Which of 10 crystals that contain germanium reaches a band gap of 1.70 eV, within 0.07 eV? To answer this, I computed the band gap of one candidate at a time with PBEsol in VASP.

The following table gives the previously calculated mean nearest-neighbour distance for each candidate.

```
candidate          mean nearest-neighbour distance (Å)
Ag2GeS3 (Cc)                                    2.3018
LaNi2SiGe (Fmm2)                                2.4889
TiNiW2Ge8 (Pm)                                  2.5467
Zn4SiGe2SnN8 (P1)                               1.8779
VGeO4 (I4_1md)                                  1.8946
PdPt5Ge3 (Amm2)                                 2.4947
CaGeN2 (R-3m)                                   1.8786
Mn5FeGe2 (Amm2)                                 2.4692
GePb4Te4Se (R3m)                                3.0761
Ge2SiN4 (I-42d)                                 1.7735
```

The choice of candidates was guided by earlier results for crystals that contain germanium, in which a larger mean nearest-neighbour distance was mostly accompanied by a smaller band gap.

I began with CaGeN2 and found a band gap of 0.78 eV. The value falls short of the target. I therefore chose a candidate with a smaller mean nearest-neighbour distance, namely Ge2SiN4 (1.7735 Å), and obtained 2.60 eV. A linear estimate from the last two results places the target near a mean nearest-neighbour distance of 1.8255 Å. The nearest remaining candidate is Zn4SiGe2SnN8, with 1.8779 Å, which gave 1.66 eV. The crystal thus meets the criterion, and the search was complete after three runs.